Using the unnamed code with r2SCAN, a series of runs is made to locate the share of Bi replaced by Sb at which the lattice parameter c of YBi2BrO4 (P4/mmm) matches 9.1601 Å to within 0.0020 Å. Calculations can be run only at the following settings: 0, 25, 50, 75 and 100 %.

The search begins at 75 %, where the value is 9.1534 Å.

This is below the target, and a single run does not show which way to move, so a second run is made at 50 %. It gives 9.1592 Å.

With this the target of 9.1601 Å is met to within tolerance, and no further runs are needed.